We have 10 crystals of three elements and want one whose formation energy is -3.22 eV/atom, give or take 0.10 eV/atom. The formation energy is calculated with PBE+U in VASP 6.6.1, one candidate at a time.

For each candidate, the volume per atom is known from calculations done before. The values are:

| candidate | structure | volume per atom (Å³) |
|---|---|---|
| SrCr2O5 | C2/m | 12.2 |
| LuCrO3 | Pnma | 10.9 |
| NbCr3O7 | P-1 | 11.4 |
| Zr2NiO5 | Cmcm | 13.7 |
| K6CoO4 | P6_3mc | 19.3 |
| Eu2Pd3P5 | Ibam | 18.1 |
| GdCr6Ge6 | P6/mmm | 14.6 |
| GdScO3 | Pnma | 12.8 |
| EuRe4Ge2 | Pnnm | 17.9 |
| Mn3Tl2O7 | P-1 | 15.1 |

Among crystals of three elements, a larger volume per atom has mostly gone with a higher formation energy in earlier results, so that is our guide here.

The search opens with Eu2Pd3P5. Its formation energy is -0.70 eV/atom. That is too high, so we moved to a crystal with a smaller volume per atom: SrCr2O5, at 12.2 Å³. It gives -2.36 eV/atom. The result is above the target, so the next pick has a smaller volume per atom. That is LuCrO3, with 10.9 Å³, and it gives -3.25 eV/atom. This is the one we were looking for, found after three runs.